Searching crystals that contain aluminium for a target transverse speed of sound

Which of 11 crystals that contain aluminium has a transverse speed of sound of 2.12 km/s, to within 0.06 km/s? The transverse speed of sound is calculated for one candidate at a time, with PBEsol in the unnamed plane-wave code. Each candidate is listed below together with its mean atomic mass, which is known in advance.

```
candidate   structure  mean atomic mass (u)
YAl2GaN4           Pm                 33.58
NbAlCoCu         P4mm                 60.59
Zr5HfAl2N2       Amm2                 71.66
AlWN2           P-3m1                 59.71
Al3NiIrRu        P3m1                 72.15
Al4InN5          R-3m                 29.28
AlCuIrRu         P3m1                 95.95
Nb3AlC2      P6_3/mmc                 54.95
ScAl2InN4         I-4                 33.72
Zr5Al2C3         R-3m                 54.61
AlGaBiAs         P3m1                 95.15
```

To guide the choice, we rely on earlier results for crystals that contain aluminium: where the mean atomic mass is higher, the transverse speed of sound is mostly lower.

Our first candidate, Al3NiIrRu, gives 3.09 km/s. Since the value is too high, we try AlGaBiAs, whose mean atomic mass is higher at 95.15 u. The result is 2.08 km/s. That matches the target of 2.12 km/s within the tolerance, and the search is complete after two runs.